Which biaxial strain in the (0001) plane brings the maximum atomic spin moment of ZrCrCN (R3m) to 1.981 μB, give or take 0.005 μB? Runs with PBE in FLEUR MaX-R8.1 settle it. These calculations start from structures that had already been relaxed with PBEsol. The available runs cover -1.5, -1, -0.5 and 0 % and nothing in between.

The first run, at 0 %, gives 2.078 μB. The search began at one boundary of the settings, where the value proved too high. Moving to the only side left, it tries −0.5 % and finds 2.049 μB.

A linear estimate based on the last two runs lands at about −1.67 %, so the next run uses −1.5 %, the nearest available setting. It gives 1.983 μB. The value meets the target of 1.981 μB within the tolerance. The search is complete after three runs.